**Finding the share of F replaced by H that gives HfTeF2 (P4/mmm) its target lattice parameter a**

We want the share of F replaced by H at which the lattice parameter a of HfTeF2 (P4/mmm) comes to 3.91 Å, give or take 0.01 Å. Calculations with PBE in CP2K 2026.2 should tell us. We can run the calculations at 0, 25, 75 and 100 % and at no other settings.

Our first run is at 25 %. It comes out at 4.10 Å.

Too high so far. One run is not enough to know which way to go, so a second one at 100 % follows, giving 3.91 Å.

That is inside the tolerance, so the search stops here after two runs.